At which pressure does the minimum direct gap of KMg4As2P (P4/mmm) come to 0.80 eV, within 0.02 eV? Calculations with PBEsol in Quantum ESPRESSO 7.5 are used to answer this. No runs can be made at settings other than 0, 1, 2, 3 and 4 GPa.

The initial run is at 0 GPa. It gives 1.17 eV. The first run used the setting at one end of the range. Its value was too high. Only settings on one side are left, so 1 GPa is next. It gives 1.04 eV. A linear estimate based on the last two runs gives roughly 2.8 GPa. The next run uses 3 GPa, nearest to that, and yields 0.81 eV. This run is within the tolerance. No further settings are tried.